Here the goal is a minimum direct gap of 1.953 eV for Zr2SnPbO6 (Pmm2), to within 0.005 eV, by adjusting the strain along [010] under uniaxial stress. I did the calculations with PBE in CP2K. My runs are limited to -0.75, 0, +0.75 and +1.5 %, with nothing in between.

My first run was at 0 %, which gives 1.925 eV. The value is below the target, and with a single point I can't tell the direction, so I tried +0.75 % next, which gives 1.895 eV. The straight line through the last two results hits the target around -0.70 %. The closest setting is -0.75 %, and that gives 1.952 eV. That meets the target within the tolerance, after three runs.

For reference, this is the full list of runs, in the order they were done.

```
strain (%),minimum direct gap (eV)
0,1.925
0.75,1.895
-0.75,1.952
```